This memo tracks a search over 14 crystals that contain phosphorus. Target effective electron mass: 0.14 mₑ, within 0.02 mₑ. Runs use PBEsol in Quantum ESPRESSO 7.5, one crystal at a time.

Band gap for each candidate, known from earlier calculations:

```
candidate     structure  band gap (eV)
AlIn4SbP4           I-4          0.772
AlGa3P4            P3m1          1.326
Al3As2PO12           C2          4.148
Al5In2P7            R3m          1.033
Ga2BP3             Imm2          0.664
BaSrHgP2         Cmc2_1          0.400
ZnSiAsP              Cc          1.025
InB3P4            I-42m          0.528
YScP2O8           I-4m2          4.359
NaPTeSe             R3m          0.656
Al7As6P             R3m          1.279
B6P                R-3m          2.393
ScAl4Ga2InP8         Pm          1.021
AlGaTlP3           P3m1          0.498
```

The choice follows a trend seen in earlier results. For crystals that contain phosphorus, those with a larger band gap mostly have a larger effective electron mass. We start with AlGa3P4. Result: 0.29 mₑ. Too high. Next is a crystal with a smaller band gap: Al5In2P7, at 1.033 eV. It gives 0.35 mₑ. Al5In2P7 breaks the rule of thumb. Its result is further from the target, so the band gap alone is not enough. The search continues. Since the value exceeded the target, Ga2BP3, with a smaller band gap of 0.664 eV, was calculated next, yielding 0.33 mₑ. The result is above target. We move to a smaller band gap and pick BaSrHgP2 (0.400 eV). Result: 0.15 mₑ. The target was 0.14 mₑ. This crystal meets it, so the search stops.